# Search for the biaxial strain in the (001) plane that gives ZnNiCu2 (P4/mmm) the wanted density

For ZnNiCu2 (P4/mmm), the biaxial strain in the (001) plane was sought at which the calculated density equals 8.975 g/cm³ within 0.010 g/cm³. All runs used PET-MAD-S 1.6 in UPET 0.3.1. At -1, 0, +1 and +2 %, and at no other setting, runs could be performed.

Starting at 0 %, the calculation yields 9.058 g/cm³.

Because stretching a crystal usually lowers its density, a result that is too high points to +2 % as the next setting. That run gives 8.912 g/cm³.

From a straight line through the two most recent results, the target should be met at roughly +1.1 %. At +1 %, the nearest available setting, the result is 8.977 g/cm³.

This lies within the tolerance, so the search ends here.